### Selecting among crystals that contain arsenic by mean nearest-neighbour distance

Among 12 crystals that contain arsenic, one with a mean nearest-neighbour distance of 2.658 Å, within 0.040 Å, is sought. Calculations use LDA in CP2K 2026.2, one candidate per run. The candidates, with their known mean atomic mass:

```
candidate   structure  mean atomic mass (u)
CrAsO4           Cmcm                  31.8
Zn5CdAs4        P-42m                  73.9
B2AsN              Pm                  27.6
GaIn4Sb4As       Imm2                 109.1
BiSbAsPO8          Pm                  47.1
Al3B5As8           Pm                  45.9
ScB2As3         P-3m1                  48.6
In4Sb2AsP         I-4                 101.1
As2Te3           C2/m                 106.5
Al6Sb2As3P       Pmm2                  55.1
AlBSbAs           R3m                  58.6
Ga2In2AsP3       Amm2                  67.1
```

The choice is guided by earlier results for crystals that contain arsenic: where the mean atomic mass is higher, the mean nearest-neighbour distance is mostly larger as well. The first candidate is Al3B5As8, with a mean nearest-neighbour distance of 2.051 Å. To raise the value, In4Sb2AsP (mean atomic mass 101.1 u, so higher) is tried: 2.620 Å. The result lies within the tolerance, so the search stops at this crystal.